# Finding a crystal with a set formation energy among crystals of space group Cm that contain tellurium

Here the question was which of 10 crystals of space group Cm that contain tellurium reaches a formation energy of −0.3170 eV/atom, to within 0.0100 eV/atom. The candidates were done one after another with PBE+D3(BJ) in CP2K 2026.2.

Previous calculations provide the volume per atom of all candidates, as follows:

| candidate | volume per atom (Å³) |
|---|---|
| Cd3TeSeS | 29.68 |
| In6TeSe3S2 | 29.56 |
| Cd3Te2Se | 33.05 |
| Zn4TeS3 | 21.64 |
| Cd6TeSe2S3 | 28.16 |
| BiSb3Te4Se2 | 30.90 |
| Cd6Te3Se2S | 31.29 |
| Zn3CdTe2SeS | 26.20 |
| MgZn2CdTe4 | 31.27 |
| GaIn3Te2Se2 | 31.45 |

The choice is guided by earlier results for crystals of space group Cm that contain tellurium: in those, a larger volume per atom mostly came with a higher formation energy.

1. The search begins with Zn4TeS3. Its formation energy is −0.7437 eV/atom.
2. Since the value falls short, the next candidate is BiSb3Te4Se2, whose volume per atom of 30.90 Å³ is larger. The result is −0.1808 eV/atom.
3. From a linear estimate based on the last two results, a volume per atom of about 28.66 Å³ is needed. Among the remaining crystals Cd6TeSe2S3, at 28.16 Å³, is nearest to that. It gives −0.5710 eV/atom.
4. A straight line through the last two results puts the target at a volume per atom of about 29.94 Å³. Of the crystals left, Cd3TeSeS comes nearest (29.68 Å³), and it gives −0.5122 eV/atom.

So the search ends here with no hit. It is worth seeing how that conclusion is reached. The results and the guiding rule together say the wanted crystal should have a volume per atom between 29.68 Å³ and 30.90 Å³, and when I checked the candidates we had not run yet, none of them fell between those values. The closest result was BiSb3Te4Se2's, at −0.1808 eV/atom.